The question is which of 11 crystals that contain oxygen has a longitudinal speed of sound of 7.5 km/s, within 0.1 km/s. We calculate the longitudinal speed of sound one candidate at a time with r2SCAN+rVV10 in the unnamed plane-wave code. The mean atomic mass of each candidate is already known and is listed below.

\begin{tabular}{lr}
\hline
candidate & mean atomic mass (u) \\
\hline
GaBO3 (R-3c) & 26 \\
PbSeO3 (P2\_1/m) & 67 \\
MgZnGe2O6 (R3) & 33 \\
Sr2CuTeO6 (I4/m) & 46 \\
MgZnCd2O4 (Amm2) & 47 \\
SrSb2O6 (P-31m) & 47 \\
MgCoO3 (R-3) & 26 \\
ScAlIn2O6 (P-6m2) & 40 \\
MgSiO3 (R3c) & 20 \\
Ba2NbAlO6 (Fm-3m) & 49 \\
MgZnSn2O6 (R3) & 42 \\
\hline
\end{tabular}

For crystals that contain oxygen, earlier results point to a trend: as the mean atomic mass goes up, the longitudinal speed of sound mostly goes down. So a higher mean atomic mass suggests a lower longitudinal speed of sound, and we pick accordingly.

For the first candidate, PbSeO3, the longitudinal speed of sound is 3.5 km/s. We fell short, so the next pick has a lower mean atomic mass. That is ScAlIn2O6, with 40 u, giving 7.2 km/s. Too low. Next is MgZnGe2O6, whose mean atomic mass is lower at 33 u, and it gives 7.5 km/s. The search is done, since this crystal is the match. Total: three runs.